## Which pressure gives MgHgS2 (P-4m2) the minimum optical phonon frequency I wanted

I searched for the pressure at which the minimum optical phonon frequency of MgHgS2 (P-4m2) comes to 47 cm⁻¹, with a tolerance of 1 cm⁻¹, running PBEsol in VASP 6.6.1. My runs are limited to 0, 1, 2 and 4 GPa, with nothing in between.

My first run was at 0 GPa, which gives 53 cm⁻¹. With the first run placed at one end of the range of settings and its result too high, all remaining candidates lie on a single side. Among them, 2 GPa comes next, and it gives 47 cm⁻¹. That is within the tolerance, so I stopped there.